### Selecting from lead-doped crystals by substitution energy

From a set of 11 lead-doped crystals, a crystal with a substitution energy of 4.3 eV, within 0.2 eV, is to be found. For this, PET-OMat-S calculations in UPET 0.3.1 are carried out on one candidate after another. The distance to the site's neighbours of each candidate is known from earlier calculations and is listed below.

| candidate | crystal structure | defect | mean distance to neighbours (Å) |
|---|---|---|---|
| InAlSb2 | R3m | Pb-doped, cell of 28 atoms | 2.9598 |
| Mg2ZnAuSn2 | R3m | Pb-doped, cell of 24 atoms | 2.9084 |
| RuSbAs | Pmn2_1 | Pb-doped, −1% biaxial strain in the (010) plane, cell of 24 atoms | 2.7311 |
| ZrTi3N4 | Pm-3m | Pb-doped, cell of 32 atoms | 2.2367 |
| In4AsP3 | R3m | Pb-doped, cell of 32 atoms | 2.6962 |
| ZrGaCo2 | Heusler | Pb-doped, cell of 32 atoms | 2.7102 |
| AlAgTe2 | R3m | Pb-doped, cell of 28 atoms | 3.1532 |
| NaBiTe2 | R-3m | Pb-doped, cell of 28 atoms | 3.2624 |
| TiH2 | fluorite | Pb-doped, cell of 24 atoms | 2.4438 |
| VCu3Se4 | P-43m | Pb-doped, cell of 32 atoms | 2.8404 |
| LiNbO3 | R-3 | Pb-doped, cell of 40 atoms | 2.4722 |

Earlier results for lead-doped crystals show that those with a larger distance to the site's neighbours mostly have a lower substitution energy. This guides the choice of candidates. Beginning with Pb-doped Mg2ZnAuSn2, the calculation yields a substitution energy of 0.8 eV. The result lies below the target. Moving to a smaller distance to the site's neighbours, the next candidate is Pb-doped LiNbO3 (2.4722 Å), which gives 2.9 eV. Because the result lies below the target, the choice falls on a crystal with a smaller distance to the site's neighbours, namely Pb-doped ZrTi3N4 (2.2367 Å). The calculated value is 8.8 eV. A linear estimate through the last two points indicates a distance to the site's neighbours of about 2.4163 Å for the target. The remaining candidate nearest to this is Pb-doped TiH2, at 2.4438 Å, which gives 4.2 eV. The crystal thus meets the target of 4.3 eV, and the search concludes.